### Screening crystals that contain vanadium by density

We look for a crystal among 13 crystals that contain vanadium with a density of 8.82 g/cm³. A result within 0.20 g/cm³ counts. Each candidate is calculated on its own with PBEsol in the unnamed code. The following table lists the mean atomic mass of the candidates, which is already known.

```
candidate  structure  mean atomic mass (u)
V2GeC            R3m                  46.6
Sr2VMnO6      P4/mmm                  37.7
VGaCu4O8       I-4m2                  35.9
Zr2HfVN4        Cmmm                  58.5
Ca3VS4         Pm-3m                  37.4
VB2           P6/mmm                  24.2
VWSi2Ge2        Amm2                  72.7
Ti3VSi4         Pmmm                  38.4
TiVMoC2          R3m                  43.8
Ba2VAsO6        Amm2                  49.7
VWC           Pmn2_1                  82.3
HfTi2VSi8         Cm                  45.8
VMnB2           Amm2                  31.9
```

Among crystals that contain vanadium, a higher mean atomic mass mostly goes with a higher density. This is known from earlier results. It guided my choice. First we calculate VMnB2. It gives 6.28 g/cm³. That value is too low. We move to a higher mean atomic mass and take Ba2VAsO6, whose mean atomic mass is 49.7 u. The result is 5.07 g/cm³. With Ba2VAsO6, we got further from the target. This does not fit the rule of thumb. The mean atomic mass is only part of the story. The search continues. Since the result is too low, we look for a higher mean atomic mass. VWSi2Ge2 has 72.7 u. Its result is 8.75 g/cm³. The value is close enough to 8.82 g/cm³. This crystal is the answer.